### Finding the biaxial strain in the (110) plane that gives Al2Cu (I4/mcm) a chosen product of resistivity and mean free path

For Al2Cu (I4/mcm), the product of resistivity and mean free path should reach 7.35 ×10⁻¹⁶ Ω m², give or take 0.04 ×10⁻¹⁶ Ω m². The setting varied is the biaxial strain in the (110) plane, and each run uses PBEsol in VASP. Runs are available only at the following settings: 0, +1, +2 and +3 %.

Starting at 0 %, the calculation gives 7.69 ×10⁻¹⁶ Ω m². Since the first value, taken at one end of the available settings, was too high, the remaining candidates all lie on a single side. Next comes +1 %, and it gives 7.42 ×10⁻¹⁶ Ω m².

Going the same way a bit further, the run at +3 % gives 7.21 ×10⁻¹⁶ Ω m². A linear estimate based on the last two runs suggests +1.7 %. Since +2 % is the nearest setting available, that is where the next run goes. It gives 7.23 ×10⁻¹⁶ Ω m². Between +1 % and +2 % there is no available setting, and neither of them comes within the tolerance of the target. The target, 7.35 ×10⁻¹⁶ Ω m², still lies between their two results. The closer of the pair is +1 %, at 7.42 ×10⁻¹⁶ Ω m², and a straight-line estimate places the target at about +1.4 %.

Each run described above appears in the table below, in the order in which it was carried out.

| strain (%) | resistivity × mean free path (×10⁻¹⁶ Ω m²) |
|---|---|
| 0 | 7.69 |
| 1 | 7.42 |
| 3 | 7.21 |
| 2 | 7.23 |